At which thickness of a film with (001) faces does the mean nearest-neighbour distance of LiAlO2 (P4_12_12) reach 1.7564 Å, within 0.0004 Å? We answer this with calculations using WC in SIESTA 5.4.2. Only the settings 4.7, 6.3, 7.8 and 9.4 Å can be used for the runs, so we have to pick from this list.

We start at 9.4 Å and get 1.7813 Å.

Here is what we know so far: the first run used the end of the range, and its value is too high. The remaining settings all lie on one side of it. Trying 6.3 Å next, we get 1.7565 Å.

We have hit the target of 1.7564 Å closely enough, so no more runs are needed. In total the search took two runs.